At which biaxial strain in the (001) plane does the volume per atom of Si2GeSn (P-4m2) come to 23.76 Å³, within 0.02 Å³? This is found out here by a series of calculations with r2SCAN, carried out in GPAW. Calculations can be run only at the following settings: -1.5, -1, -0.5 and 0 %.

The first run is made at 0 %, and a value of 24.22 Å³ is obtained. The result obtained so far is too high. This can be corrected by using the fact that stretching a crystal usually gives it more volume. On that basis -0.5 % is chosen, giving 24.07 Å³. By a linear estimate through the last two points, about -1.53 % would be needed. The run is therefore made at -1.5 %, the nearest available setting, and gives 23.77 Å³. The target is therefore met within the tolerance, and the search ends here after three runs.

All runs described above are listed in the table below, in the order in which they were made.

```
strain (%)  volume per atom (Å³)
0                          24.22
-0.5                       24.07
-1.5                       23.77
```